The question is at which strain along [1-100] under uniaxial stress the density of W2Se3S (P3m1) reaches 9.100 g/cm³, within 0.004 g/cm³. Calculations with PET-OMat-S+D3(BJ) in UPET answer it. The set of accessible settings is limited to -1.5, -1, -0.5 and 0 %.

Run 1: −0.5 %. Result: 9.128 g/cm³. The current value is too high. It is known that stretching a crystal usually lowers its density. The next setting is chosen on that basis. The run uses 0 %. It gives 9.102 g/cm³. This lies within the tolerance. The search ends after two runs.